**A beginner's guide to choosing among crystals of three elements by effective hole mass**

The task is to pick, from 11 crystals of three elements, the one whose effective hole mass is 1.460 mₑ within 0.070 mₑ. We work through the candidates one by one, using WC in FLEUR MaX-R8.1. Before these calculations, the crystal structures had been relaxed with a different method, LDA. The table below lists the band gap of each candidate, taken from earlier calculations.

```
candidate            band gap (eV)
SiCO4 (Cmmm)                  2.25
Sc4InN5 (R-3m)                0.38
Al3AsP2 (P3m1)                1.20
Zn6SnO8 (Fm-3m)               1.21
CsKO (half-Heusler)           1.94
Na2Mg3Te4 (P-43m)             2.21
ZrGeO4 (Pmmn)                 1.34
Na3ICl2 (P-6m2)               2.56
MgSnO3 (R-3)                  2.90
ZrTiO4 (I-4m2)                2.29
CdPbTe2 (P3m1)                0.62
```

When we look at earlier results for crystals of three elements, a larger band gap tends to go with a larger effective hole mass. That gives us a sensible way to choose.

First up is CsKO, for which we obtain 2.107 mₑ. Too high. The next candidate should have a smaller band gap, so we take Zn6SnO8, at 1.21 eV, and get 0.820 mₑ. A linear estimate from the last two results suggests a band gap of about 1.57 eV. Among the crystals still left, ZrGeO4 is nearest, at 1.34 eV. Its result is 1.456 mₑ. This crystal matches the target closely enough, and the search is complete.